At what biaxial strain in the (010) plane does the effective hole mass of Hf2SnPbO6 (Amm2) reach 0.63 mₑ, within 0.01 mₑ? Calculations with r2SCAN in VASP answer this. Each run must use one of the listed settings. These are -1, 0, +1 and +2 %.

The search begins at 0 %, with a result of 0.60 mₑ. Too low, then. With one run, the direction is not yet clear. We try +2 % next and get 0.66 mₑ. Draw a straight line through the last two results. It hits the target at about +1.0 %. We run the nearest setting, +1 %, and get 0.63 mₑ. Target reached: +1 % gives 0.63 mₑ. The search needed three runs.